We wish to identify which of 13 crystals of space group P3m1 comes within 0.080 eV of a minimum direct gap of 2.552 eV. Each candidate is calculated separately in GPAW with PBE.

The following table gives the formation energy for every candidate. These values were obtained in earlier calculations.

```
candidate,formation energy (eV/atom)
Si3Sn2C5,0.321
HfTi3O8,-3.041
CaMgZnO3,-2.188
ScAlAs2,-0.629
Ti3CO8,-2.411
ScAlP2,-0.758
Zn3SnO4,-1.249
WMoTeO9,-1.579
La2LuAlO6,-3.001
MgZn5Sn2Te8,-0.383
AlGa5P6,-0.442
ScAlSb2,-0.269
Zn6TeSe2S3,-0.685
```

To choose among the candidates, we can draw on earlier results for crystals of space group P3m1. In these, crystals with a higher formation energy mostly have a smaller minimum direct gap. Our starting candidate is ScAlAs2, whose minimum direct gap is found to be 1.653 eV. We are below the target, so we look for a lower formation energy. The choice falls on WMoTeO9, with −1.579 eV/atom, which gives 1.524 eV. Contrary to the rule of thumb, WMoTeO9 moves the result away from the target. We should keep in mind that other factors besides the formation energy play a part. Since the value is too low, the next candidate should have a lower formation energy. We take La2LuAlO6 (−3.001 eV/atom) and find 2.602 eV. This crystal therefore meets the target of 2.552 eV, and the search is complete. It took three runs.